I have 15 crystals that contain zinc to choose from and want one with a formation energy of −0.53 eV/atom, within 0.07 eV/atom. The formation energy is calculated with MACE-MPA-0 in MACE 0.3.16, candidate by candidate. I start from the volume per atom of each candidate, known from earlier calculations:

| candidate | volume per atom (Å³) |
|---|---|
| Mg3ZnS4 (P-43m) | 22.4 |
| Zn2CdTe3 (Imm2) | 32.0 |
| Zn4TeO3 (P-43m) | 15.4 |
| MgZn7S8 (P3m1) | 20.6 |
| Sr2ZnPd2 (C2/c) | 24.7 |
| SrZnO2 (Pnma) | 14.3 |
| Zn2CdHgS4 (P-42m) | 23.2 |
| CaZn2HgS4 (P3m1) | 24.5 |
| MgZnO2 (F-43m) | 12.3 |
| CaMgZnN2 (P2/c) | 12.9 |
| Mg2ZnO3 (Immm) | 9.8 |
| Ti2ZnCuO6 (R3) | 10.6 |
| Zn2CuO3 (P6_3mc) | 12.2 |
| Mg5ZnTeSe3S2 (Pm) | 26.4 |
| ZnGeAsP (P3m1) | 22.0 |

Earlier results on crystals that contain zinc link a larger volume per atom to a higher formation energy in most cases, and I rely on that when picking candidates.

I start with Ti2ZnCuO6, whose formation energy comes out as −2.30 eV/atom. Too low, so the next candidate should have a larger volume per atom. I pick Mg5ZnTeSe3S2, with 26.4 Å³, which gives −1.12 eV/atom. The result lies below the target. Next I take Zn2CdTe3, with a larger volume per atom of 32.0 Å³, and obtain −0.49 eV/atom. This candidate is the one I wanted, found after three runs.